I look for the biaxial strain in the (110) plane that gives CoSi2 (fluorite) a volume per atom of 12.663 Å³, within 0.020 Å³. Method: r2SCAN, run in the unnamed code. I have no settings other than 0, +1, +2 and +3 % to work with.

The first run, at 0 %, gives 12.511 Å³. So far the result is too low. I know that stretching a crystal usually gives it more volume. That points to +2 %, and there I got 12.773 Å³. Drawing a straight line through the last two results, I expect the target at about +1.2 %. At +1 %, the nearest setting, the result is 12.653 Å³. That is within the tolerance, so I stop here.